Among 12 crystals that contain germanium, we look for one with a band gap of 3.30 eV, within 0.20 eV. The band gap is calculated with revPBE+D3(BJ) in Quantum ESPRESSO for one candidate after another. We did not relax the structures with the same method: that step had already been done with PBEsol.

The table below lists the mean atomic mass of each candidate, which is already known.

| candidate | structure | mean atomic mass (u) |
|---|---|---|
| SiGeN2O | Cc | 28.95 |
| GeO2 | P3_221 | 34.88 |
| SiGeO4 | I4_1md | 27.45 |
| SiGeO4 | P2_1 | 27.45 |
| MgGeN2 | R3m | 31.24 |
| Ge3N4 | P6_3/m | 39.13 |
| GeSn | P-3m1 | 95.67 |
| Si2GeN4 | P2_1/m | 26.40 |
| Mg2SiGeO6 | Cm | 24.53 |
| Ge2N2O | Cmc2_1 | 37.85 |
| SiGeO4 | P2_1/c | 27.45 |
| ZnGeN2 | R3m | 41.51 |

Earlier results for crystals that contain germanium show that those with a higher mean atomic mass mostly have a smaller band gap. We use this to guide the choice. The first candidate is Si2GeN4, and its band gap comes out as 3.82 eV. Since we are above the target, we choose a crystal with a higher mean atomic mass. MgGeN2, at 31.24 u, gives 0.34 eV. We fall short of the target, so the next candidate is SiGeO4 (I4_1md), with a lower mean atomic mass of 27.45 u. Its result is 3.18 eV. That is close enough to the target of 3.30 eV, so this crystal is our answer.